Tuning the gap between filled and empty levels of BN (P-6m2) by share of B replaced by Au

At which share of B replaced by Au does the gap between filled and empty levels of BN (P-6m2) come to 4.34 eV, within 0.70 eV? We answer this with calculations using HSE06 in VASP 6.6.1. Before these calculations, we relax the crystal structures with r2SCAN+rVV10. The setup permits runs at 0, 3.12, 5.56 and 12.5 %. No intermediate or further settings enter the calculation.

The first run, at 0 %, gives 5.68 eV. The first run uses the outermost setting and returns a value that is too high, so every remaining candidate lies on one side of it. The next run uses 5.56 % and gives 1.72 eV. A straight line through the two latest runs points to about 1.9 %. The closest available setting, 3.12 %, returns 1.95 eV. No setting meets the tolerance. The results for 0 % and 3.12 %, which are neighbours, bracket the target of 4.34 eV. We report 0 %, with 5.68 eV, as the closest, and linear interpolation places the target near 1.1 %.